Searching crystals of space group P4/mmm that contain platinum for a target elastic constant C44

To find which of 16 crystals of space group P4/mmm that contain platinum reaches an elastic constant C44 of 25 GPa within 4 GPa, the candidates are calculated one after another with UPET at the PET-OMat-S level. As a starting point, the formation energy of every candidate is available from earlier calculations, and these values are given in the following table.

```
candidate    formation energy (eV/atom)
Zn3PtTeSe3                        −0.28
LiPdPt6                           −0.24
FeCo6Pt                           −0.01
Fe3Co2Pt                          −0.09
Fe2Ni5Pt                          −0.12
Al6CoPtIr4                        −0.88
Nb6PdPt                           −0.20
Fe2Ni2Pt5Si                       −0.20
Zr2AgPt                           −0.49
Fe3Pd2Pt                          −0.12
ZnAgPt2                           −0.30
Co5Ni2Pt3                         −0.02
Ni9PdPt2                          −0.04
MnNi9Pt2                          −0.08
MnNi6Pt                           −0.09
PdPtW6                             0.10
```

Among crystals of space group P4/mmm that contain platinum, earlier results indicate that a higher formation energy mostly goes together with a higher elastic constant C44, which served as a guide in selecting the next candidate.

1. The first calculation, for Ni9PdPt2, returns 115 GPa.
2. As the result exceeds the target, the search turns to a crystal with a lower formation energy, namely ZnAgPt2 (−0.30 eV/atom), and obtains 64 GPa.
3. The linear estimate points to a formation energy of about −0.50 eV/atom, and among the crystals still available Zr2AgPt, at −0.49 eV/atom, lies closest. It gives 27 GPa.

This crystal is therefore the one that was sought, and the search ended there.